At which pressure does the volume per atom of Ge2BiSb3Te8 (Cm) reach 30.150 Å³, within 0.100 Å³? We answer this with r2SCAN calculations in VASP 6.6.1. Only the settings 0, 1, 2, 3 and 4 GPa can be used.

First run: 0 GPa, giving 31.127 Å³.

The current result is too high. It is known that pressure lowers the volume per atom. This points to 1 GPa, which gives 30.194 Å³. This is within the tolerance, so the search ends.